## PbTe (rock salt): dependence of the band gap on strain along [110] under uniaxial stress

Calculations with PBEsol in CP2K were used to find the strain along [110] under uniaxial stress that brings the band gap of PbTe (rock salt) to 0.213 eV within 0.020 eV. Atomic positions and cell parameters were taken from earlier relaxations with HSE06. The computed settings are restricted to 0, +1.5, +3 and +4.5 %.

At 0 %, the first calculation yields 0.551 eV. A value that is too high at the very end of the range leaves only the settings on one side to be tried, and the search accordingly moved to +1.5 %, where the result was 0.447 eV. The last two results, connected by a straight line, meet the target at about +4.9 %. At +4.5 %, the closest available setting, the result is 0.223 eV. This meets the target within the tolerance, so the search terminates.